Dependence of the density of ScGaN2 (C2/m) on biaxial strain in the (001) plane

This section determines the biaxial strain in the (001) plane required for ScGaN2 (C2/m) to reach a density of 5.697 g/cm³ within 0.010 g/cm³. All runs were performed in CP2K at the LDA level. No settings other than 0, +1, +2 and +3 % are accessible in the calculations.

The first run, at +3 %, gave 5.635 g/cm³. As the result is too low and stretching a crystal usually lowers its density, the search was moved accordingly. With +2 %, 5.701 g/cm³ was obtained. With this result inside the tolerance, the search was concluded after two runs. An exact value of 5.697 g/cm³ would be expected at approximately +2.06 %, by interpolation between the runs.